We want the pressure at which Cu2IN (I-4m2) has a density of 6.41 g/cm³, within 0.02 g/cm³. To find it, runs are made with LDA in VASP. A run may be requested at 0, 2, 4, 6 and 8 GPa, but not at any other setting.

At 0 GPa, the starting point, the result is 5.94 g/cm³. The current value is too low. It is known that pressure raises the density, so the appropriate next step is 2 GPa, for which the value is 6.07 g/cm³. Drawing a straight line through the last two results, we expect the target at about 7.2 GPa. The nearest setting we can use is 8 GPa. It gives 6.41 g/cm³. The result falls within the tolerance, so no further runs are needed. In all, three runs were made.

The table below lists every run described above, in the order in which it was carried out.

```
pressure (GPa)  density (g/cm³)
0                          5.94
2                          6.07
8                          6.41
```